Here's the question. At what biaxial strain in the (010) plane does the band gap of NbPb2SbO6 (Amm2) reach 1.500 eV, within 0.010 eV? We answer it with PBE calculations in SIESTA. The choices are -1, 0, +1 and +2 %. Those are the only settings we can run.

Start with 0 %. It comes out at 1.618 eV. That's too high. One run doesn't tell us which way to go. So we try +2 % next. It gives 1.774 eV. A linear estimate from the last two runs says about -1.5 %. Closest available is -1 %. It gives 1.504 eV. That is within the tolerance. We stop here.